Determination of the strain along [110] under uniaxial stress that yields a target uniaxial stress in SiGeO4 (I4_1md)

The aim is to identify the strain along [110] under uniaxial stress for which SiGeO4 (I4_1md) exhibits a uniaxial stress of -1.034 GPa within 0.200 GPa. The calculations employ MACE-MPA-0 as implemented in MACE. The set of settings at which runs were possible comprises -1, -0.5, +0.5 and +1 % and no others.

At -1 %, the first result is -2.323 GPa.

The value obtained so far is too low. Since more stretching needs more tensile stress, the next run used +0.5 %, which gave 1.184 GPa.

A linear estimate based on the last two runs places the target near -0.45 %. The closest available setting is -0.5 %, which yields -1.165 GPa.

The result agrees with the target of -1.034 GPa within the tolerance, which concludes the search.